## On the shear strain between [001] and [110] required for a given band gap in GaSb (zinc blende)

The aim is to find the shear strain between [001] and [110] at which GaSb (zinc blende) has a band gap of 0.321 eV, to within 0.007 eV. Calculations were carried out with r2SCAN in the unnamed code. The available settings are limited to 0, +1.2, +2.4 and +3.6 %.

At 0 %, the initial calculation yields 0.414 eV.

With the first run at the outermost setting and its value too high, only settings on the opposite side are left to consider. The next run, at +2.4 %, gives 0.324 eV.

This agrees with the target of 0.321 eV within the tolerance, and the search ends after two runs.